Which of 12 crystals that contain iron has a net spin moment per atom of 0.27 μB, within 0.04 μB? We calculate the net spin moment per atom for one candidate at a time, with vdW-DF2 in SIESTA 5.4.2. All calculations use structures relaxed with PBEsol. The table lists the density of states near the Fermi level of each candidate as obtained in earlier calculations.

| candidate | structure | DOS within 0.2 eV of the Fermi level (states/eV per atom) |
|---|---|---|
| Ti2MnFeO6 | R3 | 0.36 |
| ZnFeCo2Ni4 | Pmm2 | 0.81 |
| Fe3Ni2 | R-3m | 1.01 |
| FeCo2 | R3m | 0.98 |
| FeNiB2 | Amm2 | 0.37 |
| MnFe3NiPt | Pm | 1.17 |
| FeCo2Ni4Au | Pmm2 | 0.95 |
| MnFe2Ni5Pt2 | P4mm | 1.18 |
| MnFeNiPt | Pmmm | 1.18 |
| Fe3Si | Fm-3m | 0.68 |
| FeCo3 | P4/mmm | 1.01 |
| FeCo2Ni4Ag | Pmm2 | 0.88 |

Earlier results for crystals that contain iron show that those with a higher density of states near the Fermi level mostly have a larger net spin moment per atom. This guides the choice. The first calculation, for ZnFeCo2Ni4, gives 0.97 μB. Above target. The next candidate, FeNiB2, has a lower density of states near the Fermi level of 0.37 states/eV per atom and gives 0.29 μB. The target of 0.27 μB is met, and the search ends with this crystal.